Finding the pressure for a target lattice parameter c in Nb2Pb4O9 (P-3m1)

The goal is a lattice parameter c of 7.942 Å for Nb2Pb4O9 (P-3m1), within 0.010 Å. The setting varied is the pressure. Calculations use PBE in VASP 6.6.1. Runs are possible only at the following settings: 0, 2, 4 and 8 GPa.

Run one uses 4 GPa. It yields 8.057 Å.

The current value is too high. It is known that pressure usually shortens the lattice parameters. The search therefore moves to 8 GPa, which gives 7.939 Å.

This meets the tolerance. The workflow ends the search.